Among 11 crystals of space group Imma, I want one whose minimum direct gap is 0.938 eV, within 0.200 eV. I run PBEsol in GPAW, one candidate after another.

From previous calculations, the candidates have the following volumes per atom:

| candidate | volume per atom (Å³) |
|---|---|
| LaTiNO2 | 12.0 |
| SrTiO3 | 11.8 |
| CrCuSnS4 | 18.3 |
| BaPbO3 | 15.6 |
| LuAlO3 | 10.0 |
| Si2GeN4 | 8.9 |
| TiHgO3 | 11.3 |
| MgTiO3 | 10.1 |
| YAlO3 | 10.1 |
| ZnCdGeO4 | 11.6 |
| SrZrO3 | 13.7 |

Earlier results for crystals of space group Imma show that those with a larger volume per atom mostly have a smaller minimum direct gap. I use this to choose candidates.

I start with Si2GeN4. Its minimum direct gap comes out at 1.853 eV. The result is above the target, so the next pick has a larger volume per atom. That is MgTiO3, with 10.1 Å³, and it gives 1.926 eV. The rule of thumb fails for MgTiO3: its result moved away from the target. The volume per atom alone is not enough. I continue. Since the result is too high, we pick a crystal with a larger volume per atom, namely LaTiNO2 (12.0 Å³), and get 0.984 eV. This is the crystal I was looking for.